### Setting the density of ZrNb5N6 (R32) by variation of pressure

The aim was to find the pressure at which the density of ZrNb5N6 (R32) reached 8.48 g/cm³, within 0.01 g/cm³. This was determined by calculations with PBEsol in VASP. Runs were possible only at the following settings: 0, 1.5, 3 and 6 GPa.

The first run, at 0 GPa, gave 8.33 g/cm³.

The current value was too low, and because pressure raises the density, the search turned to the side this implied. At 1.5 GPa the result was 8.37 g/cm³.

The last two results, joined by a straight line, pointed to roughly 5.6 GPa. Since 6 GPa was the nearest available setting, the run was made there, giving 8.48 g/cm³.

This value satisfied the tolerance set for the target, and the search finished after three runs in total.

All runs from the preceding account are collected in the table below, in chronological order.

| pressure (GPa) | density (g/cm³) |
|---|---|
| 0 | 8.33 |
| 1.5 | 8.37 |
| 6 | 8.48 |